Among 14 films with (10-10) faces, I searched for one whose electron affinity is 3.903 eV to within 0.090 eV. Each candidate was calculated separately with r2SCAN in GPAW. I start from the band gap of the candidates, which earlier calculations have already determined. The values are listed below.

```
candidate,crystal structure,film,band gap (eV)
Ge3Sn(10-10),P-3m1,"7.2 Å, H-capped",0.843
MgTe(10-10),wurtzite,15.8 Å,3.073
Zr2HfS6(10-10),P-3m1,8.1 Å,1.567
CdTe(10-10),wurtzite,11.9 Å,1.650
Cd3TeSe2(10-10),P6_3mc,11.4 Å,1.269
AlN(10-10),wurtzite,8.1 Å,3.111
Cd2SeS(10-10),P6_3mc,11.0 Å,1.215
GeSn(10-10),wurtzite,"11.2 Å, H-capped",0.730
ZnS(10-10),P6_3mc,10.9 Å,1.442
MgS(10-10),wurtzite,3.5 Å,4.233
ZnSe(10-10),wurtzite,10.5 Å,2.255
ZrSiC2(10-10),P6_3mc,14.2 Å,0.241
AlAs(10-10),wurtzite,7.0 Å,1.950
MgO(10-10),wurtzite,14.3 Å,3.571
```

Earlier results for films with (10-10) faces show that those with a larger band gap mostly have a smaller electron affinity. I use this to guide the choice.

I began with MgO(10-10), whose electron affinity I calculated as 2.069 eV.

Since the value falls short of the target, I took Cd3TeSe2(10-10), whose band gap is smaller at 1.269 eV. The result was 4.292 eV.

The two latest results, joined by a straight line, point to a band gap of roughly 1.672 eV. I chose CdTe(10-10), whose band gap of 1.650 eV is closest, and got 3.890 eV.

This crystal is the one I was looking for.